Selecting one of the crystals of space group P3m1 that contain sulfur by formation energy

This section searches 12 crystals of space group P3m1 that contain sulfur for one with a formation energy of -0.2149 eV/atom within 0.0400 eV/atom. Each candidate's formation energy is calculated in turn with PBE, using VASP 6.6.1. Earlier calculations give the following values of mean nearest-neighbour distance for the candidates.

```
candidate	mean nearest-neighbour distance (Å)
Hg2PbSeS2	2.68
ZrTaNbS6	2.54
Cd6TeSe2S3	2.62
Mg5Zn3SeS7	2.42
CdHgS2	2.58
Ge8Sn4Te8Se3S	2.83
Mg4Te2SeS	2.62
KLiS2	2.56
NaLiAl2S4	2.28
Cd2TeS	2.65
ScCuS2	2.36
Cd3SnSe2S2	2.65
```

In earlier work on crystals of space group P3m1 that contain sulfur, those with a larger mean nearest-neighbour distance were mostly found to have a higher formation energy. Candidates are picked with this in mind.

1. Mg5Zn3SeS7 is taken first, and its formation energy is -1.1533 eV/atom.
2. With the value below the target, a candidate with a larger mean nearest-neighbour distance is needed, and Ge8Sn4Te8Se3S (2.83 Å) gives -0.1972 eV/atom.

The result is within tolerance of the target, which identifies this as the crystal sought.